Among 10 crystals of space group Imm2, we look for a minimum direct gap of 1.242 eV within 0.070 eV, calculating one candidate after another with PBEsol in FLEUR MaX-R8.1. Before these calculations, all structures were relaxed with a different method, r2SCAN. The following table gives the known mean atomic mass for all candidates.

```
candidate   mean atomic mass (u)
ZnSiO3                     28.29
SiGe                       50.36
Cd3SeS2                    80.05
YAlInN3                    45.45
Al2InSbAs2                 73.40
BaSrZr2O6                  50.34
Ti2SiGeO8                  27.04
Hf2SiSnO8                  52.65
AlIn2P3                    58.26
B3As2P                     35.54
```

Candidates are chosen using a trend seen in earlier results for crystals of space group Imm2. Those with a higher mean atomic mass mostly show a smaller minimum direct gap. Starting with BaSrZr2O6, we obtain 3.523 eV. To bring the value down, the next candidate has a higher mean atomic mass. This is Al2InSbAs2 at 73.40 u, giving 0.386 eV. The value is short of the target, so we pick AlIn2P3, whose mean atomic mass is lower at 58.26 u. The calculation gives 1.213 eV. This is within the tolerance, so this crystal is the one sought.